The band gap is to be calculated, candidate by candidate, for 9 crystals that contain phosphorus until one matches 1.21 eV within 0.06 eV. All runs use PBE in Quantum ESPRESSO 7.5. The table lists the formation energy for every candidate, taken from previous calculations.

\begin{tabular}{lrr}
\hline
candidate & structure & formation energy (eV/atom) \\
\hline
Al5InAs5P & Cm & -0.46 \\
CrBiPO & P4/nmm & -0.55 \\
TaCrP2 & P3m1 & 0.02 \\
BaMg2P2 & P-3m1 & -0.96 \\
Ba2SbPO6 & Fm-3m & -2.03 \\
In6SbAs4P & P3m1 & -0.20 \\
Al2In2SbAs2P & Pmm2 & -0.29 \\
Al4Ga3As3P4 & R3m & -0.49 \\
Au2PbBiP & Amm2 & 0.12 \\
\hline
\end{tabular}

Earlier results for crystals that contain phosphorus show that a higher formation energy mostly goes with a smaller band gap, which guides the choice of candidates.

1. We start with TaCrP2, which gives 0.00 eV.
2. Too low: the next candidate needs a lower formation energy. BaMg2P2, at -0.96 eV/atom, yields 1.18 eV.

This crystal meets the target of 1.21 eV within the tolerance, so the search stops here.